**Search of crystals that contain selenium for a wanted band gap**

It was to be found which of 9 crystals that contain selenium reaches a band gap of 2.66 eV, within 0.08 eV. For this, the candidates were calculated one at a time with RS-DDH, using VASP. The calculations were done on structures that had previously been relaxed with r2SCAN.

The mean atomic mass is already known for every candidate and is listed below:

| candidate | structure | mean atomic mass (u) |
|---|---|---|
| CuBSe2 | I-42d | 58 |
| MgCu2SiSe2S2 | Fmm2 | 50 |
| MgCdSeS | Pmm2 | 62 |
| ZnCdHgSe3 | Imm2 | 103 |
| HfSe2 | Pca2_1 | 112 |
| Be2SeS | I-42d | 32 |
| MgSe | rock salt | 52 |
| ZnCdSeS | Pmm2 | 72 |
| Cd3HgSe4 | P3m1 | 107 |

Earlier results for crystals that contain selenium show that those with a higher mean atomic mass mostly have a smaller band gap, and this was used to guide the choice of candidates.

The first calculation was done for Be2SeS and gave a band gap of 3.94 eV. To bring the result down, ZnCdSeS was taken next, as its mean atomic mass of 72 u is higher. It gave 1.97 eV. A linear estimate from the last two results places the target at a mean atomic mass of about 58 u. The nearest remaining candidate is CuBSe2, at 58 u, which gave 2.28 eV. From a straight line through the last two results, a mean atomic mass of about 41 u would be needed. MgCu2SiSe2S2, with 50 u, is the closest of those left and gave 2.45 eV. No crystal meeting the criteria was identified in four runs. A mean atomic mass in the range 32 u to 50 u is indicated by the results and by the rule used for the search, but no candidate that has not yet been tried lies in that range. The best result, 2.45 eV, was obtained for MgCu2SiSe2S2.